# Selecting from point defects in crystals that contain phosphorus by change in volume per atom

This search covers 11 point defects in crystals that contain phosphorus. It seeks a change in volume per atom of 3.624 % (tolerance 0.300 %) and calculates it with PBE in GPAW 26.7.0 for one candidate at a time.

Earlier calculations give the following distance to the site's neighbours for the candidates.

| candidate | crystal structure | defect | mean distance to neighbours (Å) |
|---|---|---|---|
| Al2SbP | P-4m2 | Si-doped, cell of 32 atoms | 2.501 |
| BaCuP | P6_3/mmc | 25% Zn | 2.429 |
| Cs2Na2PBr | P4mm | 12.5% Pb | 2.758 |
| Mo3PC2 | R32 | Te-doped, cell of 24 atoms | 2.560 |
| Li2ZnCdP2 | P-4m2 | 12.5% Pb | 2.718 |
| Li4Zn4As3P | P-43m | Si-doped, cell of 48 atoms | 2.520 |
| Ga2AsP | R3m | In-doped, cell of 32 atoms | 2.589 |
| Mg2ZnSi2GeP6 | Cm | 16.7% S | 2.411 |
| TaNbP2 | Imm2 | 25% As | 2.590 |
| Al3InAs3P | R3m | Sb-doped, cell of 48 atoms | 2.640 |
| InP | I-4m2 | C-doped, −1.5% biaxial strain in the (001) plane, cell of 32 atoms | 2.228 |

Earlier results show a pattern for point defects in crystals that contain phosphorus. Those with a larger distance to the site's neighbours mostly also have a larger change in volume per atom, which guides the next pick.

The first candidate is C-doped InP. Its change in volume per atom comes out at -1.884 %. Below the target. A larger distance to the site's neighbours is tried with Si-doped Al2SbP (2.501 Å), which gives -0.370 %. To bring the value up, Sb-doped Al3InAs3P follows, whose distance to the site's neighbours of 2.640 Å is larger. Result: 1.030 %. Too low, so next is Cs2Na2PBr with 12.5% Pb, with its larger distance to the site's neighbours (2.758 Å). It comes out at 3.479 %. Cs2Na2PBr with 12.5% Pb hits the target of 3.624 % with 3.479 %, after four runs.